**Finding the biaxial strain in the (001) plane that gives Cr2FeS4 (spinel) a chosen volume per atom**

My aim was to find the biaxial strain in the (001) plane for which the volume per atom of Cr2FeS4 (spinel) comes to 17.72 Å³ with an accuracy of 0.01 Å³. I did this with PBE in VASP 6.6.1. Only -1.5, -1, -0.5 and 0 % could be used as settings in my runs.

At 0 %, where I began, the value came out as 17.81 Å³. The value so far was too high. Since stretching a crystal usually gives it more volume, I moved to −1 %, which gave 17.62 Å³. From a linear estimate based on the last two runs, the target should be at about −0.47 %. I ran the closest available setting, −0.5 %, and got 17.72 Å³. That is close enough to the target of 17.72 Å³, and the search ended after three runs.

I have collected every run in the following table, keeping the order in which they were done.

| strain (%) | volume per atom (Å³) |
|---|---|
| 0 | 17.81 |
| −1 | 17.62 |
| −0.5 | 17.72 |